# Adjusting biaxial strain in the (110) plane to reach a chosen maximum zone-centre phonon frequency without LO shift in Ni3Pt (Cu3Au type)

The aim of this search is to find the biaxial strain in the (110) plane at which the maximum zone-centre phonon frequency without LO shift of Ni3Pt (Cu3Au type) reaches 272.7 cm⁻¹, within 0.9 cm⁻¹. Each setting is checked by a calculation with MEAM in LAMMPS 22 Jul 2025. No runs can be made between the listed settings, which are -2, -1, 0, +1 and +2 %.

The initial run is made at 0 % and returns 277.1 cm⁻¹.

As the result is too high and the direction of change is not yet known, the workflow tries +2 % next and obtains 270.0 cm⁻¹.

A straight line through the last two runs reaches the target at about +1.2 %. The nearest available setting is +1 %, which gives 272.2 cm⁻¹.

The value is close enough to the target, and the workflow ends the search at this point.